Calculations with PBEsol in the unnamed code were used to find the strain along the line at right angles to a shortest lattice vector under uniaxial stress at which InS (single layer) has a band gap of 1.649 eV, within 0.010 eV. Only the settings 0, +0.8, +1.6 and +3.2 % can be computed.

A first calculation at 0 % yielded 1.888 eV. Starting at the limit of the range, the first run gave too high a value. The remaining settings all lie on one side of it. Of these, +0.8 % comes next. Its run gives 1.833 eV. A straight line through the last two runs reaches the target at about +3.48 %. The nearest available setting is +3.2 %, which gave 1.650 eV. The run at +3.2 % gave 1.650 eV, which meets the target of 1.649 eV. The search took three runs.